Which of 11 crystals that contain tellurium has a static permittivity of 6.8, within 0.9? The static permittivity is calculated with PBE+D3(BJ) in VASP, one candidate at a time. Values of the band gap from earlier calculations are given below for all candidates.

```
candidate	band gap (eV)
YBiTeO2 (I4mm)	0.922
TeO3 (C2/m)	2.060
WTeS (P6_3mc)	0.507
W2TeS3 (Pmc2_1)	0.758
MoTeSe (P6_3mc)	0.555
MoTeSe (R3m)	0.563
TeSeO6 (C2)	1.996
WTeSe (P6_3mc)	0.695
YTeCl (P6_3mc)	1.401
BiTeF (P6_3mc)	0.988
LaTeCl (P6_3mc)	2.216
```

For crystals that contain tellurium, earlier results indicate that the static permittivity is mostly lower where the band gap is larger. This serves as a guide.

Starting with TeSeO6, the result is 8.4. A value above the target calls for a larger band gap. The choice is TeO3, whose band gap is 2.060 eV, and its result is 7.3. This crystal fulfils the condition. The search ends after two runs.